### Screening crystals that contain tantalum by Young's modulus

Which of 9 crystals that contain tantalum has a Young's modulus of 245.44 GPa, within 20.00 GPa? To answer this, r2SCAN calculations in GPAW were run for one candidate at a time.

The table below records the mean nearest-neighbour distance of each candidate, taken from earlier calculations.

| candidate | mean nearest-neighbour distance (Å) |
|---|---|
| TaC (NiAs type) | 2.275 |
| TaC (rock salt) | 2.233 |
| HfTaC2 (P4/mmm) | 2.268 |
| TaNbTe8 (P422) | 2.889 |
| HfTaB2 (P4/mmm) | 2.348 |
| HfTaIr6 (Fm-3m) | 2.774 |
| TaP (I4_1md) | 2.528 |
| TaSi (rock salt) | 2.568 |
| TaTe4 (P4/mcc) | 2.887 |

The choice of candidates followed a trend seen in earlier results for crystals that contain tantalum: where the mean nearest-neighbour distance was larger, the Young's modulus was mostly lower.

The first candidate was TaTe4, with a calculated Young's modulus of 59.38 GPa. Too low. A smaller mean nearest-neighbour distance was sought, and TaSi (rock salt), at 2.568 Å, gave 206.64 GPa. A linear estimate from the last two results placed the target near a mean nearest-neighbour distance of 2.484 Å. The closest candidate left was TaP, at 2.528 Å, which gave 312.99 GPa. Across three runs, the closest result was 206.64 GPa, obtained for TaSi (rock salt). The search rule and these results indicated that the wanted crystal should have a mean nearest-neighbour distance between 2.528 Å and 2.568 Å. None of the untried candidates fell between these values, so the search ended without a match.